Among 11 films that contain arsenic, a crystal with a work function of 4.69 eV within 0.04 eV is sought. The work function is calculated for one candidate at a time, with r2SCAN in the unnamed plane-wave code. Values of mean nearest-neighbour distance from earlier calculations are available for all candidates. They are given below.

```
candidate           crystal structure                     film  mean nearest-neighbour distance (Å)
ZrPd7As2(100)                  I4/mmm                    8.1 Å                                 2.55
CuGeAsSe(11-20)                   R3m                    5.9 Å                                 2.37
Nb2AsP(010)                      Imm2                    6.9 Å                                 2.51
Sr2As(100)                     I4/mmm                   11.9 Å                                 3.19
PtSbAs(001)                     P2_13                   15.6 Å                                 2.53
Ti10Ta5Bi3As2(110)                  –  12 Å, As at the surface                                 2.79
PdAsSe(110)                     P2_13                    8.6 Å                                 2.41
AuSnAs(100)                        C2                   10.0 Å                                 2.55
Ni2SbAs(11-20)                  P-6m2                    7.5 Å                                 2.39
Al3GaIn2As6(100)                 C2/m                   20.4 Å                                 2.62
In2AgAsSe2(100)                 I-4m2                   10.7 Å                                 2.60
```

A trend is known from earlier results for films that contain arsenic: a larger mean nearest-neighbour distance mostly goes with a smaller work function. It is applied here to guide the choice.

The search starts with Sr2As(100), which gives 2.45 eV. With the result too low, PtSbAs(001) is calculated next, as its mean nearest-neighbour distance of 2.53 Å is smaller. The value obtained is 5.06 eV. A straight-line estimate through the last two results gives a mean nearest-neighbour distance of about 2.62 Å. The nearest remaining candidate, Al3GaIn2As6(100) at 2.62 Å, yields 4.59 eV. A linear estimate from the last two results places the target at a mean nearest-neighbour distance near 2.60 Å. The closest remaining candidate is In2AgAsSe2(100), at 2.60 Å, which yields 4.69 eV. This is the crystal that was looked for. The search is concluded after four runs.